For HfCuN2 (P3m1), the strain along [0001] under uniaxial stress was sought at which the volume per atom equals 11.29 Å³ to within 0.01 Å³, using UPET with PET-MAD-S 1.6. Only the settings -4.5, -3, -1.5 and 0 % can be used for the runs.

At -1.5 %, the first calculation yielded 11.44 Å³. It is known that stretching a crystal usually gives it more volume. Because the current value is too high, -3 % was chosen next, and it yielded 11.37 Å³. From a straight line through the last two points, the target is expected at approximately -4.7 %, so the nearest available setting, -4.5 %, was used next, giving 11.29 Å³. The target of 11.29 Å³ is thereby met within the tolerance, and the search was stopped.